Using VASP 6.6.1 with PBEsol, we search for the pressure that gives TiO2 (I4_1/amd) a maximum zone-centre phonon frequency without LO shift of 626.89 cm⁻¹, accepting any result within 0.80 cm⁻¹ of this value. The setup permits computations at 0, 1.5, 3 and 4.5 GPa, and no further settings are included in the series.

The search opens with a run at 0 GPa, which gives 621.60 cm⁻¹.

With the first run placed at the outermost setting and its result below the target, every remaining candidate lies on one side. The next step is 3 GPa, and it gives 632.41 cm⁻¹.

Fitting a straight line to the last two results suggests a setting of about 1.5 GPa. The run at 1.5 GPa, which is closest to this estimate, gives 626.84 cm⁻¹.

The target of 626.89 cm⁻¹ is thus met within the tolerance, which concludes the search.